### Which of the crystals of the CsCl type has the wanted lattice parameter a

Among 11 crystals of the CsCl type, which one has a lattice parameter a of 3.123 Å (within 0.040 Å)? We compute candidates singly with PBE+D3 in CP2K.

Each candidate comes with a known mean atomic mass, listed below.

```
candidate	mean atomic mass (u)
BaHg	168.96
RbAu	141.22
LaHg	169.75
CaHg	120.33
LaAg	123.39
LiAg	57.41
CaCd	76.24
PbBi	208.09
InAg	111.34
LiAu	101.95
SrHg	144.11
```

We let earlier results guide the choice: for crystals of the CsCl type, the lattice parameter a is mostly larger where the mean atomic mass is higher.

1. The search begins with CaHg and obtains 3.746 Å.
2. The value lies above the target, so the next candidate has a lower mean atomic mass: LiAg at 57.41 u, giving 3.098 Å.

The result satisfies the target 3.123 Å, so the search ends here. It takes two runs.